This search concerns NaI (rock salt) and its Poisson's ratio. The target is 0.18, with a tolerance of 0.01. The setting to vary is the share of I replaced by H, and the runs use PBE in Quantum ESPRESSO 7.5. Runs can be carried out at 0, 25, 75 and 100 % and at no other settings.

We begin with a run at 0 %. This gives 0.27.

With the starting setting at the edge of what is available and its result above the target, the search can only proceed in one direction. It moves to 75 %, where the calculation returns 0.23.

The value moved toward the target without reaching it. The search continues in the same direction at 100 %. It yields 0.18.

This value is close enough to 0.18. The search ends after three runs.